Target: a band gap of 0.870 eV (within 0.100 eV) among 10 crystals of three elements. Candidates are calculated one at a time with HSE06 using the unnamed code. Before these calculations, all structures had been relaxed with r2SCAN. Each candidate with its known mean atomic mass:

| candidate | structure | mean atomic mass (u) |
|---|---|---|
| In4As3P | P-43m | 89 |
| InAu2Pd | P4/mmm | 154 |
| CaMg5Se6 | Cm | 53 |
| Cd4PbSe5 | C2/m | 105 |
| VPdPt | Pmmm | 117 |
| NbRu3Si2 | P4/mmm | 75 |
| ZnCd5Te6 | P3m1 | 116 |
| LaNbO4 | C2/m | 49 |
| BaPdS3 | P6_3/mmc | 68 |
| Ta2NbN3 | Amm2 | 83 |

The candidates are crystals of three elements. Earlier results for crystals of three elements indicate that a higher mean atomic mass mostly comes with a smaller band gap, and this guides which candidate is tried.

1. First candidate: In4As3P, giving 0.641 eV.
2. This is too low, so a crystal with a lower mean atomic mass is next: NbRu3Si2, with 75 u. It gives 0.000 eV.
3. With NbRu3Si2, the result moved the wrong way despite its mean atomic mass. Other factors play a part, and the search goes on. The next candidate, LaNbO4, has a lower mean atomic mass of 49 u and gives 4.671 eV.
4. The last two results, joined by a straight line, point to a mean atomic mass of about 70 u. Of the remaining crystals, BaPdS3 (68 u) is nearest, with 0.902 eV.

The value lies within the tolerance, so this crystal is the answer to the search.